### Finding the biaxial strain in the (001) plane that gives Al5Sb3Te3 (Pmm2) a set mean nearest-neighbour distance

The mean nearest-neighbour distance of Al5Sb3Te3 (Pmm2) depends on the biaxial strain in the (001) plane. We look for the setting that gives 2.6267 Å, within 0.0006 Å. Each run uses PBEsol in Quantum ESPRESSO. Our data set gives results at 0, +0.5, +1 and +1.5 % only.

We start at +1 %. The result is 2.6306 Å. Physics points the way here: stretching a crystal usually moves its atoms apart. With the value too high, we pick +0.5 %. The result is 2.6278 Å. The direction is right, the step too short. At 0 % the result is 2.6249 Å. No setting meets the target of 2.6267 Å. The settings 0 % and +0.5 % are neighbours, and the target lies between their results. Neither result falls within the tolerance. The closest is +0.5 %, with 2.6278 Å. A straight line between the two results reaches 2.6267 Å at about +0.31 %.